We looked for a crystal with a density of states near the Fermi level of 0.523 states/eV per atom, within 0.010 states/eV per atom, among 9 crystals that contain tungsten. Each candidate was calculated in turn with revTPSS in VASP. The crystal structures had been relaxed beforehand with r2SCAN.

For every candidate, the mean atomic mass had been known beforehand. The values are given below.

```
candidate	structure	mean atomic mass (u)
AlW	Cmmm	105.4
CoPtW2	Pmm2	155.4
WMoSiC	Pmm2	80.0
WMo	P4/nmm	139.9
HfWSiGe	P2_1/m	115.8
WMoO6	P4/mmm	47.0
NbWMoSi6	Fmm2	60.1
W3Mo	Cu3Au type	161.9
W4MoN5	P-6m2	90.1
```

In choosing among the candidates, use was made of earlier results for crystals that contain tungsten: those with a higher mean atomic mass had mostly shown a higher density of states near the Fermi level.

For CoPtW2, the first candidate, the density of states near the Fermi level was 0.562 states/eV per atom. Since the result was too high, the search moved to WMo, a crystal with a lower mean atomic mass of 139.9 u. Its value was 0.530 states/eV per atom. This crystal was therefore the one sought, and the search ended after two runs.